Which of these 11 crystals that contain zirconium has a formation energy of -2.952 eV/atom, within 0.100 eV/atom? To find out, we calculate the formation energy candidate by candidate, with SevenNet-0 in SevenNet. Each candidate comes with a known mean atomic mass, listed here.

| candidate | structure | mean atomic mass (u) |
|---|---|---|
| Sr2ZrTiO6 | Fm-3m | 41.0 |
| ZrNi2Sb | P6_3/mmc | 82.6 |
| ZrSiO4 | C222_1 | 30.6 |
| ZrTaMo | Cmmm | 122.7 |
| ZrHf2CN2 | I4mm | 81.4 |
| Ca2ZrTiO6 | R3m | 31.5 |
| ZrTiSn2O6 | P4/mmm | 47.3 |
| ZrSi3O8 | Immm | 25.3 |
| BaCaZr2O6 | Amm2 | 45.6 |
| ZrHfC2 | R-3m | 73.4 |
| Zr3Cu4Ge2 | P-62m | 74.8 |

To choose among the candidates, we use a trend seen in earlier results for crystals that contain zirconium: those with a higher mean atomic mass mostly show a higher formation energy. We begin with ZrTiSn2O6, which gives -2.236 eV/atom. We are above the target, and a crystal with a lower mean atomic mass comes next: ZrSiO4, at 30.6 u. Its result is -2.955 eV/atom. With this, the target of -2.952 eV/atom is met, and the search among the crystals ends.